## Screening the minimum direct gap of crystals of two elements

Among 8 crystals of two elements, we seek one whose minimum direct gap is 2.594 eV within 0.200 eV, calculating candidates one by one with r2SCAN in Quantum ESPRESSO. Geometries come from a separate, earlier relaxation with PBE. The search can draw on the mean atomic mass, which is known for every candidate:

```
candidate        mean atomic mass (u)
MgF2 (fluorite)                 20.77
ZnS (P3m1)                      48.72
NaF (rock salt)                 20.99
SrF2 (fluorite)                 41.87
BeF2 (fluorite)                 15.67
Sc2S3 (C2/m)                    37.22
SiO2 (fluorite)                 20.03
CaF2 (fluorite)                 26.02
```

Within crystals of two elements, those with a higher mean atomic mass have mostly shown a smaller minimum direct gap in earlier results, and the selection follows this rule.

The first candidate is SrF2, with a minimum direct gap of 7.506 eV. This is too high, so a crystal with a higher mean atomic mass is next: ZnS, with 48.72 u. It gives 2.521 eV. The search therefore ends here, with this crystal as the one sought.